The aim was to find the biaxial strain in the (0001) plane at which the volume per atom of Mg3Au (P6_3/mmc) reached 20.69 Å³ within 0.04 Å³. This was determined from SevenNet-l3i5 calculations in SevenNet. The grid of settings comprised -1.6, -0.8, 0, +0.8 and +1.6 % only.

The initial setting was +1.6 %, giving 20.92 Å³. The result was too high. It is known that stretching a crystal usually gives it more volume. The search therefore moved to 0 %, and this run gave 20.51 Å³.

According to a linear estimate based on the last two runs, the target lay at about +0.70 %. The next run was therefore made at +0.8 %, giving 20.71 Å³. With this result inside the tolerance, the search ended.